The goal is to find, among 11 elemental crystals, a crystal with a maximum zone-centre phonon frequency without LO shift of 1293 cm⁻¹. A deviation of 20 cm⁻¹ is accepted. The maximum zone-centre phonon frequency without LO shift of each candidate is computed separately with PBEsol in the unnamed plane-wave code. The mean nearest-neighbour distance of each candidate is known from earlier calculations. The values are listed below.

<table>
<tr><th>candidate</th><th>mean nearest-neighbour distance (Å)</th></tr>
<tr><td>Ti (P6/mmm)</td><td>2.6709</td></tr>
<tr><td>Lu (hcp)</td><td>3.3350</td></tr>
<tr><td>Sr (hcp)</td><td>4.1813</td></tr>
<tr><td>Hf (hcp)</td><td>3.0938</td></tr>
<tr><td>Mg (hcp)</td><td>3.1465</td></tr>
<tr><td>Re (hcp)</td><td>2.7331</td></tr>
<tr><td>C (diamond)</td><td>1.5390</td></tr>
<tr><td>Zr (hcp)</td><td>3.1528</td></tr>
<tr><td>Be (hcp)</td><td>2.2018</td></tr>
<tr><td>Sn (I4_1/amd)</td><td>3.0195</td></tr>
<tr><td>Si (I4/mmm)</td><td>2.3401</td></tr>
</table>

Earlier results indicate a rule for elemental crystals. Those with a larger mean nearest-neighbour distance mostly show a lower maximum zone-centre phonon frequency without LO shift. The search relies on this rule.

Candidate one is Sr. Its calculated maximum zone-centre phonon frequency without LO shift is 95 cm⁻¹. The value is below the target. The next candidate needs a smaller mean nearest-neighbour distance. Be has 2.2018 Å and gives 702 cm⁻¹. This is too low. A crystal with a smaller mean nearest-neighbour distance is next: C, with 1.5390 Å. It gives 1306 cm⁻¹. This crystal meets the requirement. The search ends after three runs.